Memo: pressure needed to reach a target mean nearest-neighbour distance for LiMn3Fe2O8 (R3m)

The task is to locate the pressure at which LiMn3Fe2O8 (R3m) reaches a mean nearest-neighbour distance of 1.890 Å, with a tolerance of 0.001 Å. Calculations were done with PBEsol in VASP. Only the following settings can be checked: 0, 1.5, 3 and 6 GPa.

Run 1 was made at 0 GPa and gave 1.908 Å. So far the value is too high, and pressure usually brings the atoms closer together. On that basis 1.5 GPa is next. Outcome: 1.904 Å. The next setting comes from a straight line through the last two runs, which hits the target at roughly 6.8 GPa. Nearest available is 6 GPa, with 1.890 Å. The result meets the target (1.890 Å) within tolerance. Search complete.